The question is which share of N replaced by C brings the lattice parameter a of Zr7HfN8 (C2/m) to 11.2476 Å, within 0.0100 Å. It is answered with PBE in SIESTA. Values are available at 0, 37.5, 62.5, 75 and 100 %. Other settings have no entries.

We start at 37.5 %. This gives 11.3638 Å.

This is too high. One run does not show which way to go, so a second run is made at 0 %. It gives 11.2545 Å.

The target is met at 0 %, with 11.2545 Å, after two runs.